Which strain along [0001] under uniaxial stress gives AlN (P6_3/mmc) a density of 3.378 g/cm³? We accept results within 0.004 g/cm³. The calculations use VASP with PBE. The available settings are -2.4, -1.2, 0, +1.2 and +2.4 %. Runs at any other setting are not possible.

Our first calculation is at 0 %. It yields 3.422 g/cm³. With the value too high, and knowing that stretching a crystal usually lowers its density, we choose +1.2 %. This run gives 3.401 g/cm³.

By a straight line through the last two runs, the target lies near +2.5 %. The nearest setting is +2.4 %. It yields 3.380 g/cm³. The value matches 3.378 g/cm³ within the tolerance, and no further run is needed.